Target: transverse strain of BaSi2 (CdI2 type) equal to 1.172 % within 0.080 %, varying strain along [0001] under uniaxial stress. Method PET-OMat-S, code UPET 0.3.1. There are no runs outside -2.4, -1.2, +1.2 and +2.4 %, so intermediate settings cannot be checked.

I began at +2.4 % and got -0.441 %. The value so far is too low. Since a crystal that is stretched in one direction usually shrinks across it, the next setting to try is -1.2 %, which gives 0.471 %.

Continuing in the same direction to -2.4 % gives 1.225 %. That is within the tolerance of the target, so the search stops here after three runs. Interpolated between the runs, 1.172 % exactly corresponds to about -2.32 %.

The full list of runs, in order of execution:

```
strain (%),transverse strain (%)
2.4,-0.441
-1.2,0.471
-2.4,1.225
```